We vary the pressure for GaGe2BiS5 (P3m1). The goal is a volume per atom of 20.574 Å³, within 0.100 Å³. The calculations use rev-vdW-DF2 in VASP. The runs are limited to 0, 1.5, 3 and 6 GPa.

The first run is at 0 GPa. It gives 21.219 Å³. Our value is too high. It is known that pressure lowers the volume per atom. This points to 3 GPa as the next setting. With 3 GPa, the value is 20.041 Å³. By a straight line through the last two points, the target lies at about 1.6 GPa. We run at 1.5 GPa, the nearest setting. This gives 20.555 Å³. The value lies within the tolerance. We stop after three runs.